This entry seeks a crystal with a bulk modulus of 207 GPa, within 3 GPa, among 10 crystals of the Cu3Au type that contain gold. Each candidate is calculated in turn with PBEsol, using VASP. Earlier calculations give the formation energy of every candidate, as set out in the following table.

```
candidate  formation energy (eV/atom)
AuPd3                           -0.05
Zn3Au                           -0.13
Ni3Au                            0.08
Au3Pt                            0.04
AlAu3                           -0.22
Au3Pd                           -0.07
Ti3Au                           -0.27
Au3Sn                           -0.03
AgAu3                           -0.05
NiAu3                            0.07
```

Among crystals of the Cu3Au type that contain gold, a higher formation energy has mostly gone with a higher bulk modulus in earlier results, and the choice is guided by this.

1. Au3Pt is taken first. Its bulk modulus is 199 GPa.
2. The result falls short of the target. The next candidate is therefore NiAu3, whose formation energy is higher at 0.07 eV/atom, and it yields 184 GPa.
3. NiAu3 does not follow the expected tendency: its result moves away from the target, so factors other than the formation energy play a part. With the result below the target, Ni3Au follows, having a formation energy of 0.08 eV/atom, which is higher. Its result is 209 GPa.

With 209 GPa, Ni3Au satisfies the target of 207 GPa, after three runs.